Search among crystals that contain tungsten for a given Drude plasma energy

Candidates are 12 crystals that contain tungsten. Want Drude plasma energy at 4.24 eV, within 0.20 eV. r2SCAN in the unnamed code, one at a time. The table lists the volume per atom for each candidate. These values come from earlier calculations.

```json
[
  {"candidate": "Hf2WCN2", "structure": "P3m1", "volume per atom (Å³)": 11.41},
  {"candidate": "VWGe4", "structure": "P4/mmm", "volume per atom (Å³)": 14.76},
  {"candidate": "TaW2Mo", "structure": "P4mm", "volume per atom (Å³)": 16.27},
  {"candidate": "WMoGe", "structure": "P3m1", "volume per atom (Å³)": 15.63},
  {"candidate": "AlWCO", "structure": "P3m1", "volume per atom (Å³)": 11.63},
  {"candidate": "TiW2N3", "structure": "P-6m2", "volume per atom (Å³)": 10.00},
  {"candidate": "Ta2IrW", "structure": "P4/mmm", "volume per atom (Å³)": 16.46},
  {"candidate": "WMoSi2Ge2", "structure": "Amm2", "volume per atom (Å³)": 14.21},
  {"candidate": "TaW2", "structure": "CdI2 type", "volume per atom (Å³)": 16.45},
  {"candidate": "Al3W2", "structure": "I4/mmm", "volume per atom (Å³)": 15.32},
  {"candidate": "ReW", "structure": "CsCl type", "volume per atom (Å³)": 15.35},
  {"candidate": "AgIr2W", "structure": "P4/mmm", "volume per atom (Å³)": 15.39}
]
```

Earlier results on crystals that contain tungsten: volume per atom and Drude plasma energy mostly rise together. A larger volume per atom usually means a higher Drude plasma energy. This guides which candidate to try.

Run 1 is AgIr2W. Its Drude plasma energy comes out at 7.16 eV. Too high. Next comes AlWCO, whose volume per atom is smaller at 11.63 Å³. Its result is 3.40 eV. Too low a result points to a larger volume per atom, and VWGe4, at 14.76 Å³, is calculated next, yielding 3.57 eV. This is below the target, so a crystal with a larger volume per atom is next: ReW, with 15.35 Å³. It gives 8.76 eV. From the last two results, a straight line points to a volume per atom of about 14.84 Å³. Ran Al3W2 (15.32 Å³): 4.35 eV. The crystal we looked for is found. The search ends.